A search among crystals of space group Imm2 for a crystal with a given effective hole mass

The effective hole mass of 9 crystals of space group Imm2 is to be calculated with r2SCAN in GPAW, one candidate at a time, until one meets 1.37 mₑ within 0.04 mₑ. The table below gives the minimum direct gap of each candidate, taken from earlier calculations.

| candidate | minimum direct gap (eV) |
|---|---|
| MgSc2PbO6 | 0.992 |
| YScAlN3 | 1.557 |
| Zn2CdHg2S5 | 1.033 |
| Cd4HgTe5 | 0.797 |
| MgSc2SnO6 | 2.186 |
| Mg2Zn3O5 | 1.950 |
| ZnCd2SeS2 | 1.556 |
| Si5Sn | 0.781 |
| Si2GeSnO8 | 3.513 |

Earlier results for crystals of space group Imm2 show that those with a larger minimum direct gap mostly have a larger effective hole mass, and this guided the choice of candidates.

The search starts with Cd4HgTe5, for which the effective hole mass is 0.16 mₑ. The result is below the target, so MgSc2SnO6, with a larger minimum direct gap of 2.186 eV, is calculated next and gives 1.31 mₑ. Since the result lies below the target, we turn to a crystal with a larger minimum direct gap, namely Si2GeSnO8 (3.513 eV), which yields 1.37 mₑ. That places it within the tolerance, and the search concludes after three runs.